**Finding a crystal with a chosen density of states near the Fermi level among crystals that contain titanium**

Calculations with PBEsol in ABINIT 10.8.3, one candidate at a time, are used to find which of 14 crystals that contain titanium has a density of states near the Fermi level of 0.30 states/eV per atom, within 0.03 states/eV per atom. From earlier calculations we already know the mean nearest-neighbour distance of every candidate. These values are collected in the following table.

| candidate | mean nearest-neighbour distance (Å) |
|---|---|
| TiTaC2 (R-3m) | 2.181 |
| TiSb (rock salt) | 2.763 |
| HfTi2C2N (P-3m1) | 2.166 |
| TiNiRuSi2 (I-4m2) | 2.397 |
| Ti2InN (P6_3/mmc) | 2.298 |
| TiAlNi2 (Heusler) | 2.524 |
| BaSrTiNbO6 (F-43m) | 2.154 |
| TiH2 (fluorite) | 1.895 |
| TiWN2 (P-6m2) | 2.140 |
| TiSi (rock salt) | 2.518 |
| Ti3Au (Pm-3n) | 2.595 |
| TiAgPt2 (P4/mmm) | 2.767 |
| Ti3Sn (Pm-3n) | 2.666 |
| TiNbMo2 (C2/m) | 2.697 |

For crystals that contain titanium, earlier results suggest that the density of states near the Fermi level tends to be higher when the mean nearest-neighbour distance is larger. We let this guide the search.

Starting with TiAlNi2, we find a density of states near the Fermi level of 0.85 states/eV per atom. This is too high, so we turn to a crystal with a smaller mean nearest-neighbour distance: HfTi2C2N, with 2.166 Å. It gives 0.24 states/eV per atom. The linear estimate from the last two results is a mean nearest-neighbour distance of about 2.201 Å. We take TiTaC2, whose mean nearest-neighbour distance of 2.181 Å is nearest, and obtain 0.29 states/eV per atom. This crystal meets the requirement, and we stop here after three runs.